The task is to find, among 13 crystals of space group C222_1, a crystal with a minimum direct gap of 7.447 eV within 0.300 eV. We calculate one candidate after another with HSE06@PBE, using GPAW. The crystal structures come from an earlier relaxation with r2SCAN. The following table gives the mean atomic mass for each candidate, which is known before the search.

\begin{tabular}{lr}
\hline
candidate & mean atomic mass (u) \\
\hline
Na2HgSiO4 & 42.33 \\
Na2ZnSiO4 & 25.43 \\
SnSiO4 & 35.13 \\
AlGa2Sb2As & 80.81 \\
K4ZnSb2 & 66.47 \\
SnPbF4 & 66.98 \\
Zn2CdTe3 & 104.33 \\
AlGa2Sb3 & 88.62 \\
Na2MgSiO4 & 20.30 \\
AlPO4 & 20.33 \\
SiO2 & 20.03 \\
AlB2Sb3 & 68.98 \\
SnO2 & 50.24 \\
\hline
\end{tabular}

The choice follows a trend from earlier results. In crystals of space group C222_1, the minimum direct gap is mostly smaller when the mean atomic mass is higher.

The search opens with K4ZnSb2, which gives 1.524 eV. To raise the result, we look for a crystal with a lower mean atomic mass. SiO2, at 20.03 u, gives 7.517 eV. That is close enough to 7.447 eV, and the search ends with this crystal.